### Selecting from crystals that contain silver by Debye temperature

Calculations with r2SCAN in VASP, done for one candidate at a time, are used to find which of 14 crystals that contain silver has a Debye temperature of 317.20 K, within 7.00 K.

The following table lists the known mean atomic mass of every candidate.

| candidate | mean atomic mass (u) |
|---|---|
| BeAg2PbS4 (I-42m) | 70.0 |
| GaAgHg2SeS3 (Cm) | 94.2 |
| Al2Ag2SO3 (C2) | 43.7 |
| Na3AgO (Pm-3m) | 38.6 |
| AgInTe2 (R-3m) | 119.5 |
| Al2GaAg3S6 (P31m) | 53.3 |
| AgNbO3 (C2/m) | 49.8 |
| In4CuAgAs2Te4 (C222) | 107.6 |
| Ag2Te (Cmce) | 114.4 |
| Ag2Te (I4/mmm) | 114.4 |
| GaAgSe2 (I-42d) | 83.9 |
| CdAg (WC type) | 110.1 |
| In2AgAsSe2 (I-4m2) | 95.1 |
| AlCd2AgS4 (I-42m) | 61.0 |

Since earlier results for crystals that contain silver show a lower Debye temperature mostly where the mean atomic mass is higher, the candidates are chosen with this in mind.

1. The search begins with Ag2Te (Cmce), which gives 145.38 K.
2. This is too low, so a crystal with a lower mean atomic mass comes next: AgNbO3, whose mean atomic mass is 49.8 u. It gives 273.88 K.
3. The next candidate, Na3AgO, has a lower mean atomic mass (38.6 u), as the last result was too low. It gives 337.14 K.
4. The last two results, joined by a straight line, point to a mean atomic mass of about 42.1 u. Taking Al2Ag2SO3 (43.7 u), the closest remaining, gives 324.20 K.

With this crystal found, the search is complete after four runs.